Among 11 crystals that contain selenium, the one with an elastic constant C12 of 48.26 GPa, within 1.00 GPa, is sought. The elastic constant C12 is calculated for one candidate at a time with PBE in SIESTA.

The candidates are listed below together with their mean nearest-neighbour distance, taken from earlier calculations.

```
candidate,mean nearest-neighbour distance (Å)
ZnPbTeSe (P3m1),2.713
Mg3Zn2CdSe6 (P3m1),2.565
Zn4SeS3 (P-43m),2.374
Hg4SeS3 (P-43m),2.588
Mg3Te2Se (P6_3mc),2.712
Zn4TeSeS2 (P3m1),2.409
Zn2TeSe (P-4m2),2.546
Zn3Te2Se (P6_3mc),2.574
Cd6SeS5 (P3m1),2.581
BaHgSe2 (R-3m),2.697
HgCdSe2 (R3m),2.712
```

Earlier results for crystals that contain selenium show that those with a larger mean nearest-neighbour distance mostly have a lower elastic constant C12. This was used to guide the choice of candidates. For ZnPbTeSe, the first candidate, the elastic constant C12 is calculated to be 27.47 GPa. Since the value is too low, the search moves to a smaller mean nearest-neighbour distance. For Zn2TeSe, with 2.546 Å, 24.04 GPa is obtained. Contrary to the expected trend, the value for Zn2TeSe lies further from the target. This shows that the mean nearest-neighbour distance is not the only relevant factor, and further candidates are calculated. With the result below the target, Zn4SeS3 is selected next for its smaller mean nearest-neighbour distance of 2.374 Å. This yields 64.21 GPa. A linear estimate from the two most recent results points to a mean nearest-neighbour distance of about 2.442 Å. The nearest remaining candidate is Zn4TeSeS2, with 2.409 Å, for which 48.44 GPa is obtained. This is within the tolerance of the target, 48.26 GPa, and this crystal is therefore identified as the one sought. The search ended after four runs.